We want a band gap of 1.906 eV for GaSe (single layer), within 0.030 eV. The setting to change is the biaxial strain in its plane. All runs are PBEsol calculations in GPAW. The choice is limited to -0.8, 0, +0.8 and +1.6 %. A run at a setting in between is not possible.

The first setting is 0 %. It gives 2.100 eV.

This lies above the target. A second run at +1.6 % shows the direction. It gives 1.730 eV.

The linear estimate from the last two runs is about +0.84 %. The closest setting we can use is +0.8 %. There the result is 1.912 eV.

The result lies within the tolerance of the target value. We stop.